The aim is to find the pressure at which the volume per atom of GaAs (zinc blende) comes to 22.89 Å³, within 0.06 Å³. Calculations with GFN1-xTB in tblite are used for this. Runs can be carried out at the following settings only: 0, 1, 2 and 3 GPa.

At 0 GPa, the first calculation yields 24.10 Å³. The value obtained is too high. Physically, pressure lowers the volume per atom. The search accordingly proceeds to 1 GPa, with a result of 23.66 Å³. The last two runs, joined by a straight line, point to about 2.7 GPa. At 3 GPa, the nearest setting available, the result is 22.91 Å³. This is within the tolerance, and the search ends here.